Among 15 gold-doped crystals, we look for one with a change in volume per atom within 0.20 % of -1.16 %. Calculations with PBE in the unnamed plane-wave code are run for one candidate at a time. The table below lists the distance to the site's neighbours of every candidate, taken from earlier calculations.

| candidate | crystal structure | defect | mean distance to neighbours (Å) |
|---|---|---|---|
| ZrTi2Pb3O9 | P4mm | Au-doped, cell of 30 atoms | 2.171 |
| MgBe8CdCu2 | P-4m2 | Au-doped, cell of 48 atoms | 2.679 |
| Cd3Hg3Te2SeS3 | P31m | Au-doped, cell of 36 atoms | 2.633 |
| CoRh | R-3m | Au-doped, cell of 32 atoms | 2.681 |
| Rb2MnS2 | Ibam | Au-doped, cell of 30 atoms | 2.788 |
| Cu3HgC | R-3m | Au-doped, cell of 35 atoms | 2.791 |
| SnPb2Se3 | P-3m1 | Au-doped, cell of 24 atoms | 2.921 |
| MgZn2O3 | P3m1 | Au-doped, cell of 36 atoms | 2.262 |
| Zn2NiPd | Pmmm | Au-doped, cell of 32 atoms | 2.737 |
| SrAl2GaSi | P-3m1 | Au-doped, cell of 40 atoms | 2.596 |
| Ni2PdPtSi4 | Pm | Au-doped, cell of 32 atoms | 2.647 |
| Co3IrSi4 | R3 | Au-doped, cell of 32 atoms | 2.658 |
| Al2NiRu | Heusler | Au-doped, cell of 32 atoms | 2.656 |
| Mg6InAg | P4/mmm | Au-doped, cell of 32 atoms | 3.099 |
| Zn2Al3InO8 | Cm | Au-doped, cell of 28 atoms | 2.222 |

Earlier results for gold-doped crystals show that those with a larger distance to the site's neighbours mostly have a smaller change in volume per atom. This guides the choice.

For the first candidate, Au-doped Mg6InAg, the calculation gives -1.48 %.

This is too low, so the next candidate should have a smaller distance to the site's neighbours: Au-doped SnPb2Se3, with 2.921 Å. It gives -2.99 %.

With Au-doped SnPb2Se3, the value moved away from the target instead of towards it. This shows that the distance to the site's neighbours does not settle the matter alone, and the search continues. To bring the value up, we pick a crystal whose distance to the site's neighbours is smaller: Au-doped Cd3Hg3Te2SeS3, at 2.633 Å. The result is -1.04 %.

Its value matches the target of -1.16 % within the tolerance, and the search stops after three runs.